**Finding the biaxial strain in the (0001) plane that gives HfTi2V2N5 (R3m) a chosen density of states near the Fermi level**

The question here is at which biaxial strain in the (0001) plane the density of states near the Fermi level of HfTi2V2N5 (R3m) reaches 0.53 states/eV per atom, within 0.01 states/eV per atom. I answered it with PBE calculations in SIESTA. The calculations can only be done at -1.6, -0.8, 0, +0.8 and +1.6 %.

A first run is made at 0 %. It gives 0.59 states/eV per atom. So far the value is too high. A single run cannot show the direction. The next run is at +1.6 %. It gives 0.63 states/eV per atom. Following a straight line through the last two points, the target lies near -2.40 %. The next run is therefore at -1.6 %. It gives 0.53 states/eV per atom. This result is within the tolerance of the target. The search ends here.